For TaNb3P4 (C2), the in-plane stress depends on the biaxial strain in the (010) plane. The aim is an in-plane stress of -5.43 GPa, within 1.00 GPa. We calculate it with PBEsol in VASP. Runs are possible at -3, -1.5, +1.5 and +3 %, and at no other setting.

A first calculation at +1.5 % yields 5.74 GPa. So far the result is too high. It is known that more stretching needs more tensile stress. The search therefore moves to -1.5 %. The value there is -6.11 GPa. This is within the tolerance. No further run is needed.